Which of these 12 crystals that contain cadmium has a density of 6.6 g/cm³, within 0.1 g/cm³? We'll check them one by one, using rev-vdW-DF2 in VASP. What we know going in is the mean atomic mass of every candidate:

| candidate | structure | mean atomic mass (u) |
|---|---|---|
| MnCdCl4 | C2/m | 51.5 |
| InCd | R-3m | 113.6 |
| CdPbBr4 | P2/m | 106.5 |
| Mg2CdGeSe4 | Cm | 68.7 |
| Cd2TeSe | P4/nmm | 107.8 |
| InCd | CsCl type | 113.6 |
| CdGeS2 | I4/mcm | 62.3 |
| CdH2O2 | P-3m1 | 29.3 |
| CdTe | rock salt | 120.0 |
| Mg2CdGeO4 | Cm | 37.2 |
| CdFeCl4 | C2/m | 51.7 |
| InCdH2N | P-6m2 | 48.7 |

In crystals that contain cadmium, earlier results link the two. A higher mean atomic mass mostly means a higher density. We let that steer the choice.

Start with CdGeS2. It comes out at 4.0 g/cm³. The value is too low, so we move to a higher mean atomic mass. We take CdTe (120.0 u) and get 7.1 g/cm³. Above target. Next is Cd2TeSe, whose mean atomic mass is lower, at 107.8 u. We get 7.0 g/cm³. Too high. So next we want a lower mean atomic mass. That's CdPbBr4, at 106.5 u. It gives 5.5 g/cm³. That was four runs in total. Put the results next to the search rule and we get a window for the mean atomic mass, from 106.5 u to 107.8 u. None of the untried crystals fits in that window. The nearest value we saw was for Cd2TeSe: 7.0 g/cm³.